We search 13 crystals of space group R3 for a bulk modulus of 122.38 GPa, within 5.00 GPa, calculating one candidate at a time with PET-OMat-S+D3(BJ) in UPET.

The table lists the mean nearest-neighbour distance of every candidate, taken from earlier calculations.

| candidate | mean nearest-neighbour distance (Å) |
|---|---|
| Li2WSnO6 | 1.95 |
| AlGaIn2S6 | 2.42 |
| Li2ZrSeO6 | 1.87 |
| Li2ZrSO6 | 1.77 |
| Y2GaN3 | 2.09 |
| AlGa2InS6 | 2.40 |
| Li2TiWO6 | 1.90 |
| TiPbI6 | 2.81 |
| Sr2CaGa3Sn3H3 | 2.17 |
| Co4Sb3AsS4 | 2.33 |
| AlIn3S6 | 2.46 |
| TiPbCl6 | 2.41 |
| TiPbBr6 | 2.58 |

The choice of candidate follows a pattern seen earlier for crystals of space group R3. Where the mean nearest-neighbour distance is larger, the bulk modulus is mostly lower. First comes TiPbI6, whose bulk modulus is 11.93 GPa. The last value is too low. A smaller mean nearest-neighbour distance points to Sr2CaGa3Sn3H3, at 2.17 Å, which gives 45.51 GPa. Too low. The next candidate should have a smaller mean nearest-neighbour distance, so we take Li2ZrSO6 (1.77 Å). Its result is 153.77 GPa. Based on a straight line through the last two values, the target lies at a mean nearest-neighbour distance of approximately 1.89 Å. The closest candidate not yet calculated is Li2TiWO6, at 1.90 Å, and its result is 128.11 GPa. The last two results, joined by a straight line, reach the target at a mean nearest-neighbour distance of about 1.93 Å. Next comes Li2WSnO6, the closest left at 1.95 Å, which gives 134.76 GPa. For Li2WSnO6 the value went the wrong way, although the rule of thumb suggested otherwise. The mean nearest-neighbour distance alone does not decide the outcome. To lower the result, we choose Y2GaN3, whose mean nearest-neighbour distance of 2.09 Å is larger. The calculation gives 124.98 GPa. This result lies within the tolerance, which identifies the crystal being searched for.